We seek the biaxial strain in the (001) plane at which Al2CoNi (Pm) has an in-plane stress of −5.10 GPa (tolerance 0.50 GPa). The in-plane stress is calculated with PET-OMat-S, using UPET. The runs are restricted to -1.6, -0.8, +0.8 and +1.6 %, and no other settings are available.

The first run, at +1.6 %, gives 4.34 GPa. At present the value is too high. It is known that more stretching needs more tensile stress, so the search moves to −0.8 %. This gives −2.51 GPa. A linear estimate from the last two runs puts the target near −1.71 %. We take the closest setting, −1.6 %, and obtain −5.29 GPa. That lies within the tolerance, and the search is complete after three runs.